Finding the pressure at which Zn8SeS7 (P3m1) reaches a target band gap

At which pressure does the band gap of Zn8SeS7 (P3m1) come to 1.79 eV, within 0.04 eV? This was determined from PBEsol calculations in VASP 6.6.1. Only the settings 0, 5, 10, 15 and 20 GPa are accessible in the present set of runs.

The first run, at 0 GPa, gives 1.55 eV.

5 GPa was tried next, because the first run, made at the end of the range of settings, gave a value that was too low and left candidates on one side only. It gave 1.77 eV.

The result agrees with the target of 1.79 eV within the tolerance, so the search stopped here.